The Young's modulus of crystals of three elements: a search for a given value

Among 12 crystals of three elements, a crystal with a Young's modulus of 55 GPa, within 10 GPa, was sought. Candidates were calculated one after another with PET-OMat-S in UPET. For each candidate, the mean nearest-neighbour distance from earlier calculations is collected in the table below.

| candidate | mean nearest-neighbour distance (Å) |
|---|---|
| NaTiAs (P4/nmm) | 2.769 |
| Mg3Se2S (I-4m2) | 2.538 |
| LiIn2Pt (Heusler) | 2.862 |
| MgZn2Ni (P4/mmm) | 2.604 |
| Al2CoCu (Cmme) | 2.510 |
| GaCu6Pt (P4/mmm) | 2.596 |
| GeSn4C3 (P-4m2) | 2.284 |
| TiAlB4 (Pmmm) | 1.951 |
| Al2Cu2Pt (C2/m) | 2.566 |
| Ti4CS (I-4m2) | 2.151 |
| YSc4N5 (Immm) | 2.259 |
| K2ReBr6 (Fm-3m) | 2.809 |

In selecting candidates, I relied on the trend found earlier for crystals of three elements: those with a larger mean nearest-neighbour distance mostly showed a lower Young's modulus.

First, TiAlB4 was calculated, with a result of 429 GPa.

The result was too high. A candidate with a larger mean nearest-neighbour distance was therefore chosen, K2ReBr6 at 2.809 Å, and it gave 12 GPa.

Based on a linear estimate from the last two results, the target corresponded to a mean nearest-neighbour distance of about 2.721 Å. Next came NaTiAs, the nearest remaining candidate (2.769 Å), which gave 52 GPa.

With this result the crystal being looked for had been found, after three runs.